## Selecting from crystals of space group P31m by their volumes per atom

The task is to find, among 10 crystals of space group P31m, one whose volume per atom is 10.7 Å³ within 0.5 Å³. Candidates are calculated one by one with PBE, using ABINIT 10.8.3.

Each candidate's mean atomic mass is known beforehand and appears in the table below.

| candidate | mean atomic mass (u) |
|---|---|
| Al6P5N | 27.6 |
| Al3Ga2InP6 | 43.4 |
| Al3Ga2InSb6 | 88.8 |
| Al5InN6 | 27.8 |
| Al3Ga2InN6 | 34.9 |
| Li3AlGa2O6 | 23.6 |
| Al2GaB3P3N3 | 24.3 |
| Al5InP6 | 36.3 |
| Al3Ga2InAs6 | 65.4 |
| Al5GaN6 | 24.1 |

Among crystals of space group P31m, a higher mean atomic mass has mostly gone together with a larger volume per atom in earlier results, and the search makes use of this. The first candidate is Al5InN6, whose volume per atom comes out at 11.4 Å³. This is too high, so a crystal with a lower mean atomic mass comes next: Al2GaB3P3N3, with 24.3 u. It gives 11.8 Å³. With Al2GaB3P3N3, the result departs from the target rather than approaching it. This shows that the mean atomic mass is not all that matters, and the search continues. Being too high, the value points to a lower mean atomic mass. Accordingly, Li3AlGa2O6 (23.6 u) is calculated next, giving 10.9 Å³. With this result inside the tolerance, the search among the crystals stops here.